A search among crystals of space group Cmmm that contain oxygen for a crystal with a given mean nearest-neighbour distance

The question is which of 11 crystals of space group Cmmm that contain oxygen has a mean nearest-neighbour distance of 2.290 Å, within 0.020 Å. We calculate the mean nearest-neighbour distance for one candidate at a time, with MACE-MPA-0 in MACE 0.3.16. For every candidate, the mean atomic mass is known beforehand. It is given in the following table.

\begin{tabular}{lr}
\hline
candidate & mean atomic mass (u) \\
\hline
TaAsO4 & 53 \\
Ba3Zr2HfO9 & 61 \\
Si2GeSnO8 & 31 \\
ZrTi3O8 & 30 \\
Si3PbO8 & 35 \\
Ba3Ti2NbO9 & 50 \\
HfMoO4 & 56 \\
BaSrLi8B4O12 & 20 \\
SrLiNb2O6 & 38 \\
Si3CO8 & 19 \\
Zr2Sn3O10 & 47 \\
\hline
\end{tabular}

To guide the choice, we rely on a trend seen in earlier results for crystals of space group Cmmm that contain oxygen: where the mean atomic mass is higher, the mean nearest-neighbour distance is mostly larger as well.

We begin with Si3CO8. Result: 1.711 Å. Too low. The next candidate should have a higher mean atomic mass, so we take HfMoO4, whose mean atomic mass is 56 u. Result: 2.078 Å. We are below the target and go to a higher mean atomic mass: the calculation for Ba3Zr2HfO9, with a mean atomic mass of 61 u, yields 2.285 Å. Hence this crystal is the one we set out to find, and the search ends.